Finding a crystal with the right band gap among crystals that contain lanthanum

We want to find, among 12 crystals that contain lanthanum, a crystal with a band gap of 4.93 eV, allowing 0.20 eV either way. The band gap is calculated for one candidate after another with HSE06+D3(BJ) in VASP. The geometry of each crystal comes from an earlier relaxation with PBEsol, a separate method. Each candidate's mean atomic mass is known in advance and appears in the table.

| candidate | mean atomic mass (u) |
|---|---|
| Li2La2Si2Pb (Cmc2_1) | 79.30 |
| Li2La2Si2Ge (Cmc2_1) | 60.07 |
| LaAlO3 (R-3c) | 42.78 |
| LaCO (C2/m) | 55.64 |
| LaAgTeO (P3m1) | 97.59 |
| La2TeO2 (I4/mmm) | 87.48 |
| LaAgSeO (P3m1) | 85.44 |
| La2AlGaO6 (P4/mmm) | 47.05 |
| Cs2NaLaBr2Cl4 (I4/mmm) | 72.93 |
| LaGaO3 (cubic perovskite) | 51.33 |
| LaCuSO (P4/nmm) | 62.63 |
| K2LaCuCl6 (Fm-3m) | 49.34 |

When we look at earlier results for crystals that contain lanthanum, a higher mean atomic mass tends to go with a smaller band gap. That gives us a sensible way to choose.

Our first calculation is for LaAlO3, with a result of 5.54 eV.

To bring the value down toward the target, we try K2LaCuCl6, with a higher mean atomic mass of 49.34 u. The result is 3.84 eV.

A linear estimate from the last two results suggests a mean atomic mass of about 45.13 u. Among the crystals still left, La2AlGaO6 is nearest, at 47.05 u. Its result is 4.82 eV.

This crystal matches the target closely enough, and the search is complete.